Among 11 crystals that contain tin, we look for a mean nearest-neighbour distance of 2.0022 Å, within 0.0400 Å. Calculations with PBEsol+D3(BJ) in GPAW 26.7.0 handle one candidate at a time.

Each candidate comes with a known mean atomic mass:

| candidate | mean atomic mass (u) |
|---|---|
| Ag2AuSn (P-3m1) | 132.9 |
| In2CdSnP4 (I-42m) | 73.1 |
| Si6SnC5 (P31m) | 28.9 |
| Cu2ZnSnSe4 (I-42m) | 78.4 |
| ZnSnN2 (R3m) | 53.0 |
| ZnSnN2 (P-6m2) | 53.0 |
| SnC (P3m1) | 65.4 |
| SiSn (P-6m2) | 73.4 |
| Sn2SbI (P3m1) | 121.5 |
| SnO2 (Fd-3m) | 50.2 |
| MgSnO2 (I4mm) | 43.8 |

Past calculations on crystals that contain tin point to a trend. A higher mean atomic mass mostly comes with a larger mean nearest-neighbour distance. This guides the choice of candidates. Starting with SnC, we get 2.1614 Å. The result is too high. The next pick is ZnSnN2 (R3m), with a lower mean atomic mass of 53.0 u. It returns 2.0220 Å. That result is close enough to the target of 2.0022 Å. The search ends with this crystal.